## Crystals of 5 elements: a search by band gap

I look among 9 crystals of 5 elements for one with a band gap of 1.2 eV, within 0.2 eV. Each candidate is calculated separately with r2SCAN in GPAW.

Before starting, I list the formation energy of the candidates, which earlier calculations have already provided.

```
candidate        structure  formation energy (eV/atom)
TaNbW2Si6Ge2            Pm                       -0.27
MgZnCdHgTe4           Aem2                       -0.60
ZnCd6Hg3Te8Se2          C2                       -0.49
Al4Tl4SbAs3P4         P3m1                       -0.19
SrCaHfSnO6           F-43m                       -2.99
CsRb3Li2In2Cl12        R3m                       -1.94
Ti2TaNbV2N6             C2                       -1.38
ZnCd3Te2SeS             Pm                       -0.61
CuAgHgSnSe4           Aem2                       -0.25
```

In earlier results for crystals of 5 elements, the formation energy and the band gap mostly move in opposite directions: a higher formation energy usually means a smaller band gap. I let this guide the search. I start with ZnCd6Hg3Te8Se2. The calculation gives 0.6 eV. Since the value is too low, I move to MgZnCdHgTe4, whose formation energy is lower at -0.60 eV/atom. The result is 1.2 eV. So this crystal is the one I wanted, and I stop here.